Which of these 12 crystals that contain zirconium reaches a band gap of 1.257 eV (within 0.030 eV)? We check one candidate after another with G0W0@PBE calculations in ABINIT. All geometries were relaxed with PBE+D3(BJ) beforehand. The table below gives the mean atomic mass of each candidate, which is known beforehand.

| candidate | mean atomic mass (u) |
|---|---|
| CaZrI2O2 (P4mm) | 70 |
| ZrHfS4 (P-3m1) | 66 |
| ZrSnS4 (P-3m1) | 56 |
| ZrSnSeS3 (P3m1) | 64 |
| ZrHfSeS3 (P3m1) | 74 |
| ZrSnSe4 (P3m1) | 88 |
| ZrSnSe4 (P-3m1) | 88 |
| ZrHfSe2S2 (Pm) | 82 |
| ZrSnSe3S (P3m1) | 80 |
| ZrHfS4 (P2/m) | 66 |
| ZrSnS4 (P3m1) | 56 |
| ZrPtS4 (P2/m) | 69 |

Earlier results for crystals that contain zirconium show that those with a higher mean atomic mass mostly have a smaller band gap. We use that to pick the next candidate.

1. The first candidate is ZrSnSe4 (P3m1), and its band gap comes out as 0.873 eV.
2. That is too low. The next candidate, ZrSnSe3S, has a lower mean atomic mass (80 u) and gives 0.948 eV.
3. The result is below the target, so we move to a lower mean atomic mass and try ZrHfSeS3, at 74 u. It gives 1.017 eV.
4. To bring the value up, we choose a crystal with a lower mean atomic mass, namely ZrPtS4 (69 u). The result is 1.244 eV.

This is close enough to the target of 1.257 eV, so the search ends with this crystal after four runs.